### Which biaxial strain in the (110) plane gives GeS2 (I-42d) the wanted density

This entry looks for the biaxial strain in the (110) plane at which GeS2 (I-42d) has a density of 3.15 g/cm³, within 0.01 g/cm³. The runs use PBEsol in the unnamed plane-wave code. No setting other than -1.2, 0, +1.2 and +2.4 % is open for a run.

At 0 %, the first result is 3.23 g/cm³. A value that is too high calls for a change of setting. It is known that stretching a crystal usually lowers its density. This points to +2.4 %. With +2.4 %, the value is 3.15 g/cm³. The result of 3.15 g/cm³ at +2.4 % meets the target of 3.15 g/cm³. In total the search needed two runs.